Effect of pressure on the change in volume per atom of Nb3Si (Pm-3n), with a target value in view

Using r2SCAN in GPAW, I look for the pressure at which Nb3Si (Pm-3n) reaches a change in volume per atom of −2.0 %, within 0.1 %. The settings I can compute are limited to 2, 4, 6 and 8 GPa.

At 2 GPa, the result is −1.0 %. My first run used the setting at one end of the range, and its result came out too high. That leaves only settings on one side, so I ran 6 GPa next, which gives −3.0 %.

Fitting a straight line to the last two runs, I expect the target near 4.0 GPa. The run at 4 GPa, the nearest option, gives −2.0 %. That is within the tolerance, so the search ends here.